At which biaxial strain in the (001) plane does the band gap of LuYTa2O8 (C2) come to 4.04 eV, within 0.01 eV? We settle this by calculations with PBE in CP2K 2026.2. These calculations start from structures previously relaxed with r2SCAN. Calculations are available only at the following settings: -2.4, -1.2, 0, +1.2 and +2.4 %.

Starting at +1.2 %, the result is 4.15 eV. Being above the target, this result calls for a second run to find the trend. At 0 % we obtain 4.09 eV.

The last two runs, joined by a straight line, suggest about -1.0 %. We therefore try -1.2 %, the nearest available setting, which gives 4.04 eV. The result lies within the tolerance of the target value, so no further runs are needed.